# Reaching a chosen volume per atom in Y4Al4SiGe3 (Amm2) by adjusting the biaxial strain in the (001) plane

The target is a volume per atom of 20.5 Å³ (within 0.1 Å³) for Y4Al4SiGe3 (Amm2). Calculations with PBEsol in GPAW locate the required biaxial strain in the (001) plane. We considered exclusively the values 0, +1, +2 and +3 %.

At +2 %, the initial calculation yields 20.2 Å³. The value so far is too low. Since stretching a crystal usually gives it more volume, the next run uses +3 % and gives 20.5 Å³. The result agrees with the target of 20.5 Å³ within the tolerance, and the search is complete.